Strain along [001] under uniaxial stress as a control on the mean nearest-neighbour distance of SrCaZr2O6 (I-42m)

This section traces a search for the strain along [001] under uniaxial stress at which the mean nearest-neighbour distance of SrCaZr2O6 (I-42m) equals 2.192 Å, within 0.002 Å, based on rigid-ion Morse calculations performed in LAMMPS 22 Jul 2025. No settings other than -2, -1, 0, +1 and +2 % were considered in the runs.

At 0 %, the initial run returns 2.184 Å. The current value is too low, and the physics offers a clear guide here: stretching a crystal usually moves its atoms apart. Following this, the search turns to +2 %, where the value is 2.196 Å. A straight line through the last two runs reaches the target at about +1.3 %. The nearest available setting is +1 %, which gives 2.191 Å. This result, 2.191 Å at +1 %, is within the tolerance, so +1 % is the answer.